### Searching among crystals of space group Pmm2 for a crystal with a target band gap

Target: a band gap of 0.70 eV, within 0.03 eV, among 9 crystals of space group Pmm2. Method: PBE in PySCF, one candidate per run. Lattice and atomic positions were taken from an earlier relaxation carried out with rev-vdW-DF2. The mean atomic mass of each candidate is already known and is listed below.

```
candidate  mean atomic mass (u)
Sn4TeSeS2                    93
Cd4TeSeS2                    90
ReWMo2S8                     68
NbReW2S8                     75
Ge4TeSeS2                    70
NbReW2Se8                   107
Mo3SnSe8                     87
NbReW2Te8                   139
Mo3SnS8                      55
```

A guide for the search comes from earlier results for crystals of space group Pmm2. Within this group, a higher mean atomic mass mostly goes with a larger band gap.

Starting with Mo3SnS8, the calculated band gap is 0.00 eV. The value is too low, so the search turns to a higher mean atomic mass: NbReW2Se8, at 107 u, gives 0.72 eV. This crystal is the one that was looked for, so the search ends here.